Aim: to find which of 9 crystals with the Heusler structure has a longitudinal speed of sound of 5.1 km/s, within 0.1 km/s. The longitudinal speed of sound is calculated with HSE06 in the unnamed plane-wave code, one candidate at a time. For each candidate, the volume per atom is already available from previous calculations, as follows.

```
candidate  volume per atom (Å³)
Al2NiCu                   12.39
V2CrFe                    11.60
Al2CoNi                   11.90
LiIr2Si                   11.87
V2FeMo                    12.71
TiTaW2                    16.31
MgScCu2                   16.49
GaFeCo2                   11.97
LiCo2Si                    9.74
```

The choice is guided by earlier results for crystals with the Heusler structure: in most of them, a larger volume per atom is accompanied by a lower longitudinal speed of sound.

Candidate 1: LiIr2Si. Result: 5.6 km/s.

The result exceeds the target. The next candidate therefore has a larger volume per atom: Al2NiCu (12.39 Å³), which gives 6.4 km/s.

Deviation from the rule for Al2NiCu: result further from target. The volume per atom is not all that counts. Search continued. Since the value lies above the target, MgScCu2 is chosen for its larger volume per atom of 16.49 Å³. Its result is 5.1 km/s.

The crystal sought has thus been found, and the search is complete.